The exercise asked at which pressure the volume per atom of CoNiAsP (Pmm2) reached 12.6 Å³, within 0.1 Å³. Calculations with PET-OMat-S in UPET were used to answer it. Runs could be carried out only at 0, 4, 8 and 16 GPa, so the search was restricted to these settings.

We began at 0 GPa and obtained 13.1 Å³. The result so far was too high. Since pressure lowers the volume per atom, the next run used 8 GPa, which gave 12.6 Å³. With the result inside the tolerance around the target of 12.6 Å³, the search finished after two runs.